# Locating the share of Ca replaced by Zr that yields the required distance to the site's neighbours in CaAl2 (cubic Laves)

The aim is to find the share of Ca replaced by Zr at which the distance to the site's neighbours of CaAl2 (cubic Laves) reaches 3.2676 Å, to within 0.0030 Å. This is determined from calculations with PBEsol in CP2K. Results can only be obtained for 0, 6.25, 12.5 and 25 %.

The first run, at 12.5 %, gives 3.2601 Å. This is too low, and a single run does not show which way to move, so a second run is made at 25 %. It gives 3.2431 Å. A straight line through the last two runs reaches the target at about 7.0 %. The nearest available setting is 6.25 %, which gives 3.2681 Å. The result is within the tolerance, and no further runs are needed.